We look among 10 crystals that contain indium for one with a mean nearest-neighbour distance of 2.5226 Å, within 0.0300 Å. The candidates are calculated one after the other with PBEsol, using VASP 6.6.1. The mean atomic mass of each candidate is known already. The values are these:

| candidate | mean atomic mass (u) |
|---|---|
| Ga3In2SbAs4 (R3m) | 86.0 |
| In8Sb4As3P (P3m1) | 103.8 |
| ZnInPS (R3m) | 60.8 |
| In2Ag9Au (Cmmm) | 116.5 |
| In4N3F3 (C2) | 55.8 |
| Ga2In5SbAs6 (R3m) | 91.8 |
| YAl2InO6 (R32) | 35.4 |
| InAgAu2 (I-4m2) | 154.2 |
| GaIn3As2P2 (Pm) | 78.2 |
| In7As2P3N2 (Imm2) | 76.8 |

The choice is guided by earlier results for crystals that contain indium, in which those with a higher mean atomic mass mostly have a larger mean nearest-neighbour distance as well.

For the first candidate, ZnInPS, the mean nearest-neighbour distance comes out at 2.3904 Å. Since the value falls short of the target, the next candidate should have a higher mean atomic mass. This is In7As2P3N2, at 76.8 u, which yields 2.4199 Å. The result is below the target. We therefore move to a higher mean atomic mass and take Ga3In2SbAs4 (86.0 u), which gives 2.5253 Å. The result fits the target, so this is the crystal in question. In all, three runs were made.